Target: mean nearest-neighbour distance of GaTe (single layer) equal to 2.525 Å, tolerance 0.005 Å. Variable: share of Te replaced by Se. Method: PBEsol. Program: GPAW 26.7.0. Runs are available only at the following settings: 0, 25, 50, 75 and 100 %.

The first run is made at 0 % and gives 2.550 Å. Run 1 was made at an extreme setting, and its result was too high. The search therefore continues on one side only, with 25 %. Result: 2.524 Å. The search is terminated: the tolerance is satisfied after two runs. An interpolated estimate for reaching exactly 2.525 Å is 24.0 %.